We go through 11 crystals that contain bromine one at a time, computing the band gap with LDA in Elk 10.4.9, until one lands within 0.20 eV of 4.12 eV. We take structures that were relaxed beforehand with r2SCAN, not with the method of these calculations. We already have the mean atomic mass of each candidate, listed here:

| candidate | structure | mean atomic mass (u) |
|---|---|---|
| AuBr | rock salt | 138.44 |
| CsPbBr3 | cubic perovskite | 115.96 |
| CsBr | CsCl type | 106.41 |
| CaBrCl | half-Heusler | 51.81 |
| CsSnBrCl2 | P4/mmm | 80.48 |
| AgBr | rock salt | 93.89 |
| KInBr2 | P-3m1 | 78.43 |
| LiBr | zinc blende | 43.42 |
| CaBr2 | fluorite | 66.63 |
| CsSnIBrCl | Pmmm | 98.77 |
| Cs3YBr6 | Fm-3m | 96.71 |

Within crystals that contain bromine, earlier results show that a higher mean atomic mass mostly means a smaller band gap. The search relies on this rule for these crystals only. Starting candidate LiBr. Result: 4.64 eV. We need a lower value and turn to CaBrCl, with a higher mean atomic mass of 51.81 u. It returns 4.07 eV. This crystal is the one the search looks for, so it stops here.